This search looked for a crystal among 11 point defects in crystals that contain carbon whose defect formation energy was 0.927 eV to within 0.200 eV. Each candidate was calculated separately with r2SCAN in the unnamed plane-wave code.

For each candidate, outward shift of the neighbours was available from earlier calculations and is shown here.

| candidate | crystal structure | defect | mean outward shift of neighbours (Å) |
|---|---|---|---|
| Zr4CN3 | C2/m | Zr vacancy (next to 2 C and 4 N), cell of 31 atoms | 0.1 |
| Hf2CN | P-3m1 | Hf vacancy, cell of 35 atoms | 0.1 |
| TiTaNb2C4 | P2/m | Ta-on-Nb antisite (site 2 of 2), cell of 32 atoms | 0.0 |
| Si3GeSnC3 | P3m1 | Si vacancy (site 1 of 3), cell of 31 atoms | 0.2 |
| Si4SnC5 | I-4m2 | C vacancy (site 3 of 3), cell of 49 atoms | -0.1 |
| Si2GeSnC2 | P3m1 | Si vacancy (next to 4 Ge), cell of 35 atoms | -0.4 |
| La2C3 | I-43d | La vacancy, cell of 39 atoms | 0.2 |
| Nb6BC3 | Amm2 | Nb vacancy (site 4 of 4), cell of 29 atoms | 0.1 |
| ZrTa2C3 | P-3m1 | Ta vacancy, cell of 23 atoms | 0.1 |
| HfTaNbC3 | I4mm | Ta-on-Hf antisite, cell of 30 atoms | 0.0 |
| Ti2AlC | P6_3/mmc | Al-on-Ti antisite, cell of 32 atoms | 0.0 |

The choice was guided by earlier results for point defects in crystals that contain carbon: in most of them, a larger outward shift of the neighbours came with a higher defect formation energy. The first calculation, for the Nb vacancy in Nb6BC3, gave 3.125 eV. The value was too high. The search moved to a smaller outward shift of the neighbours with the C vacancy in Si4SnC5 (-0.1 Å), which gave 1.897 eV. To bring the value down toward the target, the Si vacancy in Si2GeSnC2 was taken next for its smaller outward shift of the neighbours of -0.4 Å. The result was -0.621 eV. Outcome of the search: no match. Following the results and the rule used to choose candidates, the outward shift of the neighbours of the wanted crystal was expected to lie between -0.4 Å and -0.1 Å. No untried candidate was in that window. The closest value, 1.897 eV, came from the C vacancy in Si4SnC5.